We search among 13 crystals of space group F-43m that contain platinum for a crystal with an elastic constant C11 of 151 GPa, within 4 GPa. We calculate the elastic constant C11 for one candidate at a time with MACE-MPA-0 in MACE 0.3.16.

Earlier calculations provide the volume per atom of each candidate, listed in the following table.

```
candidate  volume per atom (Å³)
CdPtRhBi                 19.286
GaFe2Pt                  13.571
MnAlAgPt                 15.391
ZnGaAgPt                 15.907
MnNiPtGe                 14.033
LiGaAgPt                 15.523
GaNiPtRe                 14.299
TaAlCuPt                 14.982
Mn2CuPt                  13.752
NaPtRhBi                 18.418
Mn2PdPt                  15.063
Fe2PtPb                  16.322
NbAlCuPt                 15.219
```

The choice of candidates follows a trend seen in earlier results for crystals of space group F-43m that contain platinum. In these, a larger volume per atom usually comes with a lower elastic constant C11.

1. The search begins with ZnGaAgPt, which yields 86 GPa.
2. The result lies below the target, which points to GaFe2Pt with its smaller volume per atom of 13.571 Å³. It yields 217 GPa.
3. From a straight line through the two most recent results, the target corresponds to a volume per atom of about 14.748 Å³. The closest remaining crystal is TaAlCuPt (14.982 Å³), with a result of 198 GPa.
4. To bring the value down, we move to LiGaAgPt, which has a larger volume per atom (15.523 Å³). Its result is 100 GPa.
5. A linear estimate from the last two results places the target near a volume per atom of 15.241 Å³. The nearest remaining candidate, NbAlCuPt with 15.219 Å³, yields 171 GPa.
6. This is too high, so we turn to a crystal with a larger volume per atom: MnAlAgPt, with a volume per atom of 15.391 Å³, gives 153 GPa.

This crystal is therefore the one we look for, and the search ends.